**Search among crystals of space group I-4m2 that contain phosphorus for a set Grüneisen parameter**

Goal: among 9 crystals of space group I-4m2 that contain phosphorus, find one with a Grüneisen parameter of 0.53 (tolerance 0.01). Each candidate is calculated separately in VASP 6.6.1 at the PBEsol level. The table below gives the bulk modulus of the candidates as found in earlier calculations.

| candidate | bulk modulus (GPa) |
|---|---|
| Al3Sb2P | 62.31 |
| Ga3SbP2 | 70.97 |
| Lu2VPO8 | 149.64 |
| Y2AsPO8 | 141.34 |
| Al3As2P | 76.96 |
| Al2GaP3 | 86.17 |
| In3P2N | 81.81 |
| AlB2AsP2 | 123.65 |
| GaIn2P3 | 71.52 |

Earlier results for crystals of space group I-4m2 that contain phosphorus show that those with a higher bulk modulus mostly have a larger Grüneisen parameter. This guides the choice.

1. For Al3As2P, taken first, the Grüneisen parameter is 0.50.
2. The result lies below the target. The next candidate therefore has a higher bulk modulus: Al2GaP3, at 86.17 GPa, which gives 0.53.

This crystal fits the target, and the search ends after two runs.